### Matching a wanted minimum direct gap within a set of films that contain tin

The task is to find a crystal with a minimum direct gap of 1.142 eV, within 0.060 eV. There are 12 films that contain tin to choose from. We calculate them one by one with PBEsol in GPAW.

For each candidate, earlier calculations provide the mean nearest-neighbour distance. The following table collects them.

```
candidate          crystal structure    film  mean nearest-neighbour distance (Å)
HfSnO4(100)                     Cmmm  13.6 Å                                2.025
TlSn2SbO6(010)                  Amm2   8.6 Å                                2.044
SnF2(001)                   P4_12_12  10.3 Å                                2.089
Ge2SnTe2Se(010)                   Cm   8.3 Å                                2.767
Sn4Pb2Te3Se3(110)               P2/m   3.8 Å                                2.757
TiSnS4(110)                     Imma  12.5 Å                                2.396
ZnSnP2(110)                    I-42d   8.0 Å                                2.376
GeSnTeS(11-20)                   R3m   4.1 Å                                2.559
Si2GeSnC2(010)                    Cm   3.4 Å                                1.930
CdSnPbTe3(11-20)                P3m1   4.4 Å                                2.882
GeSnSeS(11-20)                   R3m   4.0 Å                                2.515
Sn2TeSe(11-20)                  R-3m   8.7 Å                                2.819
```

Among films that contain tin, a larger mean nearest-neighbour distance mostly goes with a smaller minimum direct gap. Earlier results show this. It guides our choice. First we calculate Ge2SnTe2Se(010). Its minimum direct gap is 0.323 eV. The result is too low. A crystal with a smaller mean nearest-neighbour distance should help. We choose TiSnS4(110), at 2.396 Å, and get 0.524 eV. This is too low. So we pick a crystal with a smaller mean nearest-neighbour distance: SnF2(001), with 2.089 Å. It gives 2.813 eV. Linear estimate puts the mean nearest-neighbour distance at about 2.313 Å, so ZnSnP2(110) (2.376 Å) is next. It gives 1.106 eV. So this is the crystal we were looking for.